Effect of biaxial strain in the (001) plane on the mean nearest-neighbour distance of Al2CuRh (P4/mmm)

This search finds the biaxial strain in the (001) plane that brings the mean nearest-neighbour distance of Al2CuRh (P4/mmm) to 2.609 Å, with a tolerance of 0.001 Å. All runs were done with PBE in VASP. Only the settings -2, -1, 0, +1 and +2 % can be used here, so any value in between has to be judged from these runs.

Starting at -1 %, we obtain 2.590 Å. At this point the result is too low. It is known that stretching a crystal usually moves its atoms apart. Following that, the next run uses +1 %, and the value there is 2.602 Å. A linear estimate from the last two runs puts the target near +2.2 %. We run at +2 %, the closest available setting, and get 2.609 Å. That meets the target: at +2 % the value is 2.609 Å.

The runs described above are listed here in the order in which they were carried out.

\begin{tabular}{lr}
\hline
strain (\%) & mean nearest-neighbour distance (Å) \\
\hline
-1 & 2.590 \\
1 & 2.602 \\
2 & 2.609 \\
\hline
\end{tabular}